Dependence of the net spin moment per atom of FeCo (Cmmm) on thickness of a film with (010) faces

The search determines the thickness of a film with (010) faces at which the net spin moment per atom of FeCo (Cmmm) reaches 2.357 μB to within 0.006 μB, using PBE calculations in Quantum ESPRESSO. Values exist only at 4, 8.1, 12.1 and 16.1 Å, with no intermediate settings.

The first run, at 8.1 Å, gives 2.284 μB. The result falls short of the target, and a single run fixes no direction, so a trial at 4 Å is made, giving 2.358 μB. The target of 2.357 μB is thus met within the tolerance.